Using PBEsol in Quantum ESPRESSO 7.5, we search for the biaxial strain in the (100) plane at which the density of AlGaInN3 (Cc) equals 5.601 g/cm³ within 0.020 g/cm³. Calculations can be run at -1.2, 0, +1.2 and +2.4 % and at no other settings.

The first run, at 0 %, gives 5.747 g/cm³. The value so far is too high. Since stretching a crystal usually lowers its density, the next run used +2.4 %, which gave 5.566 g/cm³. With the target between 0 % and +2.4 %, the next run is at +1.2 %, which gives 5.658 g/cm³. Neither +1.2 % nor +2.4 %, adjacent among the available settings, comes within tolerance of the target, although 5.601 g/cm³ lies between their results. The nearer one is +2.4 % (5.566 g/cm³). Interpolating linearly, the target would be reached at about +1.9 %.